The task is to find one of 12 crystals that contain lanthanum whose formation energy is -3.820 eV/atom, within 0.100 eV/atom. The formation energy is obtained from calculations with LDA in VASP, made for a single candidate at a time.

The volume per atom of each candidate is already known from earlier calculations and is listed in the following table.

| candidate | structure | volume per atom (Å³) |
|---|---|---|
| LaPtSi | I4_1md | 21.26 |
| LiLaSn2O6 | Pmm2 | 12.95 |
| LaHfPt2 | Amm2 | 20.60 |
| LaYBi2Se4 | P4/mmm | 26.49 |
| LaYAl2O6 | Imm2 | 10.22 |
| La2TiGaO6 | P4/mmm | 11.49 |
| LaAlO3 | cubic perovskite | 10.49 |
| LaNbGe2O8 | I-4m2 | 12.37 |
| LaMgSi | I4_1md | 24.12 |
| BaLaZr2O6 | Fm-3m | 14.10 |
| La2AlRuS6 | P4/mmm | 19.24 |
| NaLaZr2O6 | Amm2 | 13.59 |

The candidates are chosen with a rule drawn from earlier results for crystals that contain lanthanum, in which those with a larger volume per atom have mostly shown a higher formation energy. For the first candidate, LaYBi2Se4, the formation energy is found to be -0.990 eV/atom. As the last result is too high, we move to BaLaZr2O6, whose volume per atom is smaller at 14.10 Å³, and obtain -3.583 eV/atom. Joining the last two results by a straight line suggests a volume per atom of about 12.97 Å³ for the target. Among the crystals not yet calculated, LiLaSn2O6, with 12.95 Å³, lies nearest, and its result is -2.475 eV/atom. The result for LiLaSn2O6 departs from the target, against the rule of thumb, which makes clear that the volume per atom is not all that counts. The search proceeds nonetheless. Since the result exceeds the target, we turn to a smaller volume per atom and take LaAlO3, with 10.49 Å³, which gives -3.783 eV/atom. With this value inside the tolerance, the crystal in question has been found.